Our goal is a work function of 4.735 eV, within 0.040 eV, among 13 films with (100) faces. We compute the work function of one candidate after another with PBEsol in GPAW.

Earlier calculations give the mean nearest-neighbour distance of each candidate:

| candidate | crystal structure | film | mean nearest-neighbour distance (Å) |
|---|---|---|---|
| HfNiGe2(100) | Pmn2_1 | 5.8 Å | 2.51 |
| Be3Ni(100) | I4/mmm | 9.4 Å | 2.18 |
| AlGa4As5(100) | I-4 | 4.5 Å | 2.49 |
| RuP2(100) | Pnnm | 10.2 Å | 2.25 |
| W3Mo2(100) | C2/m | 7.0 Å | 2.62 |
| CeNi2Ge2(100) | I4/mmm | 6.1 Å | 2.44 |
| LaPd2Ge2(100) | I4/mmm | 4.3 Å | 2.55 |
| ZrCo2Si2(100) | I4/mmm | 7.4 Å | 2.33 |
| TiTa(100) | Cmmm | 6.5 Å | 2.73 |
| CoWSi(100) | Pnma | 12.0 Å | 2.33 |
| AlPb(100) | C2/m | 10.6 Å | 2.98 |
| WSiGe(100) | Ibam | 4.0 Å | 2.53 |
| Mn2SiGe(100) | P2_1 | 4.6 Å | 2.38 |

Among films with (100) faces, a larger mean nearest-neighbour distance mostly goes with a smaller work function, according to earlier results. This guides our next pick. First we calculate CeNi2Ge2(100), which gives a work function of 3.874 eV. Since the value lies below the target, we move to a smaller mean nearest-neighbour distance and take Be3Ni(100), at 2.18 Å. It yields 4.753 eV. So this is the crystal we want. The search takes two runs in total.